The question is which of 14 crystals of space group Cm that contain selenium has a formation energy of −0.4517 eV/atom, within 0.0100 eV/atom. I calculated the formation energy with PET-OMat-S+D3(BJ) in UPET 0.3.1, one candidate at a time.

For each candidate, the mean nearest-neighbour distance is already available from earlier calculations:

\begin{tabular}{lr}
\hline
candidate & mean nearest-neighbour distance (Å) \\
\hline
HfPt2Se5S & 2.509 \\
Cd4Te3Se & 2.742 \\
Ga3In3Te4Se2 & 2.633 \\
Cd2Hg2Te3Se & 2.748 \\
Ga2In2Se3S & 2.529 \\
In6Te4Se3S2 & 2.654 \\
Ga3In3Te2Se4 & 2.562 \\
Ga5InSe4S2 & 2.426 \\
InBi2SbTeSe5 & 2.818 \\
Bi3SbTe5Se & 3.002 \\
Ga2In4TeSe5 & 2.604 \\
Bi4AsTe2Se2Br & 2.891 \\
Bi2Sb4Te8Se & 2.996 \\
Bi6Te3Se2S4 & 2.860 \\
\hline
\end{tabular}

Earlier results for crystals of space group Cm that contain selenium show that a larger mean nearest-neighbour distance mostly goes with a higher formation energy, so that's a useful guide for picking the next candidate.

1. Starting with Bi4AsTe2Se2Br, the calculated formation energy is −0.2660 eV/atom.
2. Since the result is above the target, I picked a crystal with a smaller mean nearest-neighbour distance, In6Te4Se3S2 with 2.654 Å, and got −0.4125 eV/atom.
3. Drawing a straight line through the previous two points, the target should be near a mean nearest-neighbour distance of 2.591 Å. The nearest remaining candidate is Ga2In4TeSe5, at 2.604 Å, which gives −0.4489 eV/atom.

This one meets the target of −0.4517 eV/atom, so the search ends here after three runs.